Here we have 14 crystals that contain oxygen, and we look for one with a mean nearest-neighbour distance of 2.06 Å, within 0.02 Å. The mean nearest-neighbour distance is calculated for one candidate at a time with SevenNet-l3i5 in SevenNet. The table below lists the mean atomic mass of each candidate, which we already know.

```
candidate          structure  mean atomic mass (u)
Ba2TiMoO6              Fm-3m                    51
BaZrO3              P6_3/mmc                    55
LuCrO3                  Pnma                    55
Hf2TaGeO8               Pmm2                    62
GaAuO3                  C2/c                    63
LiWO3                   R-3c                    48
LiSmO2              P6_3/mmc                    47
RbMg2BO3F2               R32                    26
CdHgO2                P4/nmm                    86
LaCuO3      cubic perovskite                    50
BaCdPbO4                I4mm                    74
Ba3TaRu2O9            P4/mmm                    63
TiGe2O6                   C2                    32
SrNbO3                P4/mbm                    46
```

Here is a helpful pattern from earlier results: among crystals that contain oxygen, the mean atomic mass and the mean nearest-neighbour distance mostly rise together. So we let the mean atomic mass guide our choice.

We start with TiGe2O6. Its mean nearest-neighbour distance comes out as 1.76 Å. The value is below the target. We move to a higher mean atomic mass and pick LuCrO3, with 55 u, which gives 2.05 Å. That is the crystal we wanted. The search ends here.